For NbMo2N3 (P-6), we seek the strain along [0001] under uniaxial stress that brings the transverse strain to -0.402 %, allowing a deviation of 0.040 %. The values come from VASP 6.6.1 calculations with PBEsol. Calculations are available at -1.5, -0.75, +0.75 and +1.5 % and at no other settings.

We begin at +0.75 %, where the calculation yields -0.213 %.

So far the result is too high. It is known that a crystal that is stretched in one direction usually shrinks across it, and this points the search toward +1.5 %. The value there is -0.423 %.

This lies within the tolerance of the target, and the search ends after two runs.